**Search for a target bulk modulus among crystals that contain hafnium**

The search looks among 10 crystals that contain hafnium for one with a bulk modulus of 125.94 GPa, within 4.00 GPa. Candidates are calculated one by one with PET-OMAD-S+D3(BJ) in UPET.

For each candidate, the mean nearest-neighbour distance is known from earlier calculations:

| candidate | structure | mean nearest-neighbour distance (Å) |
|---|---|---|
| Hf5GeN8 | Pm | 1.9859 |
| Zr3HfSi4Se4 | I4mm | 2.6372 |
| HfSe2 | Pa-3 | 2.6462 |
| Hf2SiN4 | I-42d | 1.8297 |
| HfSnCl8 | P2 | 2.3715 |
| Hf3Ge3N8 | P-6 | 1.8936 |
| Hf3Si3N8 | P-6 | 1.8196 |
| Hf3Ge3N8 | R-3m | 1.9570 |
| ZrHf3Si4Se4 | I4mm | 2.6341 |
| HfRhAs | half-Heusler | 2.5806 |

Among crystals that contain hafnium, a larger mean nearest-neighbour distance has mostly gone with a lower bulk modulus in earlier results. The search uses this to pick the next candidate.

For Hf3Ge3N8 (R-3m), the first candidate, the bulk modulus comes out as 222.54 GPa. Too high, so the search moves to a larger mean nearest-neighbour distance. HfRhAs, with 2.5806 Å, gives 175.56 GPa. Since the value is above the target, HfSe2 is chosen for its larger mean nearest-neighbour distance of 2.6462 Å. Its result is 94.17 GPa. The last two results, joined by a straight line, point to a mean nearest-neighbour distance of about 2.6206 Å. ZrHf3Si4Se4, at 2.6341 Å, is the closest left and gives 128.46 GPa. This crystal satisfies the target, and no further candidates are needed.